Here we have 14 crystals that contain rhodium, and we look for one with a volume per atom of 14.91 Å³, within 0.20 Å³. The volume per atom is calculated for one candidate at a time with r2SCAN in the unnamed code.

Before we start, the table shows the known mean atomic mass of every candidate.

```json
[
  {"candidate": "Cu2AgRh", "structure": "P4/mmm", "mean atomic mass (u)": 84.47},
  {"candidate": "RhAs2", "structure": "P2_1/c", "mean atomic mass (u)": 84.25},
  {"candidate": "PtRhIr2", "structure": "P4/mmm", "mean atomic mass (u)": 170.61},
  {"candidate": "Al2RhRu", "structure": "P4/mmm", "mean atomic mass (u)": 64.49},
  {"candidate": "Cu2AgRh", "structure": "P3m1", "mean atomic mass (u)": 84.47},
  {"candidate": "Al2NiRh", "structure": "Heusler", "mean atomic mass (u)": 53.89},
  {"candidate": "YRh", "structure": "CsCl type", "mean atomic mass (u)": 95.91},
  {"candidate": "Al2CuRh", "structure": "P3m1", "mean atomic mass (u)": 55.10},
  {"candidate": "Ag5RhMo2", "structure": "Amm2", "mean atomic mass (u)": 104.27},
  {"candidate": "PtRhSi", "structure": "half-Heusler", "mean atomic mass (u)": 108.69},
  {"candidate": "AlRh", "structure": "WC type", "mean atomic mass (u)": 64.95},
  {"candidate": "PtRh", "structure": "P4/mmm", "mean atomic mass (u)": 149.00},
  {"candidate": "Ta2Cu5Rh", "structure": "Amm2", "mean atomic mass (u)": 97.82},
  {"candidate": "CuRh", "structure": "P-3m1", "mean atomic mass (u)": 83.23}
]
```

Here is a helpful pattern from earlier results: among crystals that contain rhodium, the mean atomic mass and the volume per atom mostly rise together. So we let the mean atomic mass guide our choice.

The first candidate is Ta2Cu5Rh, which gives 13.44 Å³. We are below the target, which points to a higher mean atomic mass. The next candidate is PtRhSi, with a mean atomic mass of 108.69 u, and it gives 14.79 Å³. That is the crystal we wanted. The search ends here.